### Identifying a crystal of suitable minimum direct gap among crystals of space group R-3c

The task is to identify which of 8 crystals of space group R-3c reaches a minimum direct gap of 1.8 eV within 0.1 eV. Calculations with HSE06+D3(BJ) in the unnamed code treat one candidate at a time. All calculations start from structures relaxed beforehand with PBEsol.

The mean atomic mass of each candidate is already known and is listed below.

```
candidate	mean atomic mass (u)
TeO3	43.90
LiNbO3	29.57
YScO3	36.37
LiBiO3	52.78
LiTaO3	47.18
LuScO3	53.58
Al2O3	20.39
ScAlO3	23.99
```

For crystals of space group R-3c, earlier results indicate that the mean atomic mass and the minimum direct gap mostly move in opposite directions: a higher mean atomic mass tends to accompany a smaller value of minimum direct gap. The choice of candidates follows this.

1. First, TeO3 is calculated, giving a minimum direct gap of 2.8 eV.
2. Too high a value calls for a higher mean atomic mass, so LiBiO3 (52.78 u) follows. It gives 1.8 eV.

This crystal matches the target 1.8 eV, so the search stops here after two runs.